The aim was to find which of 10 elemental crystals had an elastic constant C11 of 1051 GPa, within 20 GPa. The elastic constant C11 was calculated for one candidate at a time with rVV10 in VASP 6.6.1.

Earlier calculations had already given the volume per atom of every candidate. These values are listed below.

```
candidate,volume per atom (Å³)
Sn (diamond),37.43
Ag (fcc),18.15
Al (fcc),16.36
Au (fcc),18.67
Re (fcc),15.42
Ni (fcc),11.07
Pd (fcc),15.76
Tc (fcc),14.88
C (diamond),5.75
Si (diamond),20.63
```

Previous results for elemental crystals indicated that the elastic constant C11 mostly fell as the volume per atom rose, those with a larger volume per atom having a lower elastic constant C11. The search followed this.

The search began with Ni, which gave 266 GPa. Too low, so the search moved to a smaller volume per atom, choosing C at 5.75 Å³. It gave 1042 GPa. Its result matched 1051 GPa within the tolerance, which made it the crystal looked for.